At which biaxial strain in the (100) plane does the strain normal to the plane of HfTi2VO8 (Cmm2) reach 0.23 %, within 0.05 %? Calculations with PBEsol in GPAW are used to find out. Runs can be performed at -1, -0.5, +0.5 and +1 % and at no other settings.

A first calculation at +0.5 % yields -0.22 %. So far the result is too low. It is known that a crystal that is stretched in a plane usually gets thinner across it. The search therefore moves to -1 %, which gives 0.44 %. The last two runs, joined by a straight line, meet the target near -0.52 %. Of the available settings, -0.5 % is closest. It gives 0.22 %. This meets the tolerance. The search is complete.